### The Fermi velocity of YB2 (P6/mmm) as a function of pressure: locating a target value

Using PBE in FLEUR MaX-R8.1, we search for the pressure at which the Fermi velocity of YB2 (P6/mmm) equals 5.839 ×10⁵ m/s, give or take 0.010 ×10⁵ m/s. We take the structures as relaxed with PBEsol, a separate method from the one behind the tabulated values. Calculations are available only at 0, 4, 8 and 12 GPa, so the answer has to be one of these settings.

The search opens with a run at 0 GPa, which gives 6.049 ×10⁵ m/s. Starting from the end of the range gave a value that was too high. That leaves settings on one side only. With 4 GPa the result is 6.029 ×10⁵ m/s. Moving in the same direction again, to 8 GPa, gives 5.964 ×10⁵ m/s. We are closer but not there yet. Going further, to 12 GPa, yields 5.839 ×10⁵ m/s. We have thus reached 5.839 ×10⁵ m/s within the tolerance, and the search finishes here.